For MgZn3O4 (Amm2), we look for the share of Zn replaced by Cd at which the density comes to 5.86 g/cm³, within 0.04 g/cm³. Each run is a calculation with PBEsol in Quantum ESPRESSO 7.5. Calculations are available only at the following settings: 0, 33.3, 66.7 and 100 %.

The first run, at 0 %, gives 5.01 g/cm³. Since the first run already sat at one end of the range of settings and its value was too low, the remaining candidates all lie on one side of it. Of these, 33.3 % comes next, and it gives 5.36 g/cm³.

If we draw a straight line through the last two results, it meets the target near 81 %. We run at 66.7 %, the closest setting available, and obtain 5.67 g/cm³. A linear estimate from the last two runs puts the target at about 87 %. The nearest setting we can use is 100 %, and it gives 5.86 g/cm³. With this, the target of 5.86 g/cm³ is met within the tolerance, and the search is complete.